Search among crystals that contain indium for a target maximum zone-centre phonon frequency without LO shift

Which of 11 crystals that contain indium has a maximum zone-centre phonon frequency without LO shift of 272 cm⁻¹, within 20 cm⁻¹, is determined with PET-MAD-S 1.6 in UPET, the maximum zone-centre phonon frequency without LO shift being calculated for one candidate at a time. Known values of the mean atomic mass are given for all candidates in the following table.

| candidate | structure | mean atomic mass (u) |
|---|---|---|
| Al2InN3 | I-4m2 | 35.13 |
| Sc2Ga2InN5 | R-3m | 41.42 |
| InAuPd2Sn2 | P-3m1 | 127.01 |
| In4AsP2N | R3m | 76.27 |
| GaIn4As5 | I-4 | 90.36 |
| InBSbP | R3m | 69.59 |
| Al2In4As5P | P3m1 | 76.57 |
| AlIn2SbAs2 | P3m1 | 88.04 |
| In4As2PN | P-42m | 81.76 |
| InRh2Ge3 | Fmm2 | 89.75 |
| Y3Sc2InN6 | P3m1 | 46.29 |

Earlier results for crystals that contain indium indicate that a higher mean atomic mass mostly comes with a lower maximum zone-centre phonon frequency without LO shift, and the candidates are chosen with this in mind.

1. The first candidate is InAuPd2Sn2, for which a maximum zone-centre phonon frequency without LO shift of 175 cm⁻¹ is obtained.
2. This is too low, so a crystal with a lower mean atomic mass is taken next: GaIn4As5, with 90.36 u. It gives 233 cm⁻¹.
3. From a linear estimate through the last two results, the target corresponds to a mean atomic mass of about 65.72 u. The closest remaining candidate is InBSbP, with 69.59 u, which yields 687 cm⁻¹.
4. The last two results, joined by a straight line, suggest a mean atomic mass of about 88.58 u. Among those left, AlIn2SbAs2 (88.04 u) is closest, and it gives 322 cm⁻¹.
5. A straight line through the last two results places the target at a mean atomic mass of about 90.57 u. Of the remaining candidates, InRh2Ge3 comes nearest (89.75 u) and gives 263 cm⁻¹.

The target value of 272 cm⁻¹ is reached with this crystal, after five runs in total.